### Matching a target mean nearest-neighbour distance within crystals that contain titanium

Which of 13 crystals that contain titanium has a mean nearest-neighbour distance of 2.6066 Å, within 0.0200 Å? Mean nearest-neighbour distance is calculated one candidate at a time with PBEsol in VASP. Mean atomic mass is known for all candidates and listed here:

```
candidate,mean atomic mass (u)
Ti5NbN6 (C2/m),34.7
TiNiPtRu (P4mm),100.7
Zr2TiB6 (R-3m),32.8
TiNbPb2O6 (P4/mmm),65.1
CaTi2S4 (P2/m),37.7
Zr3HfTiN5 (Cm),57.0
TiSnPb2O6 (Pmm2),67.7
Ti3NiRh2 (P-3m1),68.0
La2TiBiO6 (P4/mmm),63.1
Ti2Ni2SiGe (P2_1/m),52.3
TiSi5N8 (F-43m),21.5
TiAlAgPd (F-43m),72.3
TiPt3Si4 (Pm),93.2
```

Earlier results for crystals that contain titanium show that those with a higher mean atomic mass mostly have a larger mean nearest-neighbour distance. This guides the choice.

1. Run 1 is Ti5NbN6, with mean nearest-neighbour distance at 2.0963 Å.
2. The result is too low, so TiAlAgPd follows, its mean atomic mass higher at 72.3 u. Result 2.7084 Å.
3. The last two results, joined by a straight line, reach the target at a mean atomic mass of approximately 66.0 u. The next candidate is therefore TiNbPb2O6 (65.1 u), giving 2.1310 Å.
4. By a straight line through the last two points, the target lies near 71.0 u in mean atomic mass. Ti3NiRh2 (68.0 u) is nearest and gives 2.6056 Å.

This is the crystal sought, found after four runs.